The question addressed is which of 12 crystals that contain gallium has a minimum direct gap of 3.3 eV, within 0.1 eV. The minimum direct gap is calculated one candidate at a time with PBE in SIESTA. All calculations were performed on structures previously relaxed with PBEsol. For all candidates, the mean atomic mass is known in advance. The values are given in the following table.

| candidate | structure | mean atomic mass (u) |
|---|---|---|
| Ga5InP6 | Cm | 54.11 |
| Sc3Ga3WO12 | R3 | 37.89 |
| NaGaS2 | I-42d | 39.21 |
| AlGa2BiO6 | Cm | 47.14 |
| La4GaAgO8 | C2/m | 61.52 |
| AlGa2As2P | Cm | 57.87 |
| YAl4Ga3N8 | Pm | 32.38 |
| GaInP2 | Cm | 61.62 |
| ScAlGa2O6 | Cm | 30.74 |
| Al4GaSb4P | R3m | 69.57 |
| Al4GaIn3O12 | R3 | 35.70 |
| Ga2BP3 | P3m1 | 40.53 |

Earlier results for crystals that contain gallium show that those with a higher mean atomic mass mostly have a smaller minimum direct gap. This trend is used to guide the choice of candidates.

A first calculation was made for GaInP2, giving 1.2 eV.

To bring the result up, a candidate with a lower mean atomic mass is needed. The next calculation is for Al4GaIn3O12, with a mean atomic mass of 35.70 u, and gives 2.8 eV.

The value is too low. The search moves to a lower mean atomic mass. For ScAlGa2O6, with 30.74 u, the result is 3.3 eV.

Since this crystal meets the target, it is taken as the result of the search, which required three runs.